Using the biaxial strain in the (001) plane to reach a target in-plane stress for Nb4AsP3 (Pmm2)

In this example, the question is at which biaxial strain in the (001) plane the in-plane stress of Nb4AsP3 (Pmm2) reaches -7.5 GPa, within 0.7 GPa. To answer it, we run calculations with PBEsol in VASP. Before you choose, check which settings are available. The calculations exist only for -2, -1, +1 and +2 %.

Our first try is at -1 %, and it gives -3.8 GPa.
So far the value is too high. Since more stretching needs more tensile stress, the next setting should lie on the side this points to, so we try -2 %. It gives -7.7 GPa.
This result is close enough to the target of -7.5 GPa, and the search stops here after two runs.